The search seeks, among 12 oxygen interstitials in crystals that contain silicon, one with a defect formation energy of −2.41 eV to within 0.20 eV, calculating each candidate in turn with SevenNet-0 in SevenNet. Earlier calculations provide the maximum shift of a host atom for every candidate, as shown below.

```json
[
  {"candidate": "LiSiNO", "crystal structure": "Pca2_1", "defect": "O interstitial, cell of 33 atoms", "max. shift of a host atom (Å)": 0.40},
  {"candidate": "Pd2PtIrSi4", "crystal structure": "Pm", "defect": "O interstitial, cell of 33 atoms", "max. shift of a host atom (Å)": 0.45},
  {"candidate": "SiGeO4", "crystal structure": "P-42_1m", "defect": "O interstitial, cell of 25 atoms", "max. shift of a host atom (Å)": 0.66},
  {"candidate": "Sc2TiSiO7", "crystal structure": "Cm", "defect": "O interstitial, cell of 34 atoms", "max. shift of a host atom (Å)": 0.93},
  {"candidate": "Si3N4", "crystal structure": "I-43d", "defect": "O interstitial, cell of 29 atoms", "max. shift of a host atom (Å)": 0.40},
  {"candidate": "Si", "crystal structure": "R-3m", "defect": "O interstitial, −2% biaxial strain in the (111) plane, cell of 33 atoms", "max. shift of a host atom (Å)": 0.36},
  {"candidate": "Si6Ge3Sn", "crystal structure": "Imm2", "defect": "O interstitial, cell of 31 atoms", "max. shift of a host atom (Å)": 0.46},
  {"candidate": "SiCO4", "crystal structure": "C222_1", "defect": "O interstitial, cell of 25 atoms", "max. shift of a host atom (Å)": 0.66},
  {"candidate": "NaAlSi", "crystal structure": "P4/nmm", "defect": "O interstitial, cell of 25 atoms", "max. shift of a host atom (Å)": 0.34},
  {"candidate": "Si3Ge3N8", "crystal structure": "R3", "defect": "O interstitial, cell of 29 atoms", "max. shift of a host atom (Å)": 0.50},
  {"candidate": "SiGe5N8", "crystal structure": "I-4", "defect": "O interstitial, cell of 29 atoms", "max. shift of a host atom (Å)": 0.52},
  {"candidate": "SrSi2", "crystal structure": "I4_1/amd", "defect": "O interstitial, cell of 31 atoms", "max. shift of a host atom (Å)": 0.33}
]
```

Among oxygen interstitials in crystals that contain silicon, a larger maximum shift of a host atom has mostly gone with a higher defect formation energy in earlier results. The choice of candidates follows this rule.

The O interstitial in Si3N4 is taken first and gives 2.42 eV. Too high, so the search turns to a smaller maximum shift of a host atom, choosing the O interstitial in SrSi2 (0.33 Å), which gives −3.70 eV. A straight line through the last two results puts the target at a maximum shift of a host atom of about 0.34 Å. Of those left, the O interstitial in NaAlSi comes nearest (0.34 Å) and gives −3.46 eV. Too low, so the search turns to a larger maximum shift of a host atom, choosing the O interstitial in Si (0.36 Å), which gives −2.49 eV. The search ends here, as this crystal fulfils the requirement.